In this example we want to find the strain along [001] under uniaxial stress at which the volume per atom of NiCu5Sn2 (Pmm2) comes to 13.75 Å³, within 0.01 Å³. We answer this with calculations using r2SCAN in VASP. Only -1.2, 0, +1.2 and +2.4 % are available as settings for the runs, and any answer must be chosen from among them.

Our first calculation, at +2.4 %, yields 13.87 Å³.

With a value that is too high, we can use what physics tells us to pick the next setting. In this case stretching a crystal usually gives it more volume, which points toward 0 %, and that setting gives 13.75 Å³. The result lies within the tolerance, which means the search is finished. Reaching 13.75 Å³ took two runs.